### Which biaxial strain in the (001) plane brings the Fermi velocity of Ti2Cd (I4/mmm) to a set value?

Which biaxial strain in the (001) plane gives Ti2Cd (I4/mmm) a Fermi velocity of 2.75 ×10⁵ m/s, to within 0.02 ×10⁵ m/s? Runs with PBEsol in VASP 6.6.1 settle the question. You can run the calculation only at -0.8, 0, +0.8 and +1.6 %.

Run one uses 0 % and returns 2.86 ×10⁵ m/s. Too high, and with only one point you cannot tell the direction. The next run, at +1.6 %, gives 2.64 ×10⁵ m/s. A straight line through the two latest points meets the target at roughly +0.80 %. At +0.8 %, the nearest setting, the result is 2.76 ×10⁵ m/s. This lies within the tolerance, so the search stops.

Here are all the runs so far, listed in the order in which they were done.

```json
[
  {"strain (%)": 0, "mean Fermi velocity (×10⁵ m/s)": 2.86},
  {"strain (%)": 1.6, "mean Fermi velocity (×10⁵ m/s)": 2.64},
  {"strain (%)": 0.8, "mean Fermi velocity (×10⁵ m/s)": 2.76}
]
```